Finding the pressure that gives MgSn3O4 (P4mm) a chosen density

For MgSn3O4 (P4mm), the density should reach 5.269 g/cm³, within 0.020 g/cm³. The pressure needed is found with rev-vdW-DF2 in VASP. Calculations are available only at 0, 0.5, 1 and 1.5 GPa.

At 0 GPa, the first run gives 5.147 g/cm³.

So far the result is too low, and pressure raises the density. The search therefore continues with 0.5 GPa, giving 5.278 g/cm³. That is close enough to 5.269 g/cm³. The search needed two runs in all.